## Screening crystals with the half-Heusler structure for a chosen value of bulk modulus

We search 12 crystals with the half-Heusler structure for a bulk modulus of 203.70 GPa, within 3.00 GPa, calculating one candidate at a time with PBEsol in the unnamed code. From earlier calculations, the mean nearest-neighbour distance of each candidate is already known, and the values are listed below.

```
candidate	mean nearest-neighbour distance (Å)
HfNiSi	2.48
TaNiSi	2.43
ThNiSn	2.81
LaNiBi	2.87
InNiSb	2.68
MnCuSb	2.59
CuAgSn	2.63
AlCuRh	2.43
YNiBi	2.77
YPdBi	2.87
YPtBi	2.88
YPtSn	2.84
```

Earlier results for crystals with the half-Heusler structure show that those with a larger mean nearest-neighbour distance mostly have a lower bulk modulus, and we use this to guide the choice of the next candidate. The search starts with InNiSb, for which the result is 96.16 GPa. That is too low, so the next candidate should have a smaller mean nearest-neighbour distance: TaNiSi, with 2.43 Å, which gives 202.83 GPa. This crystal satisfies the target of 203.70 GPa, which ends the search.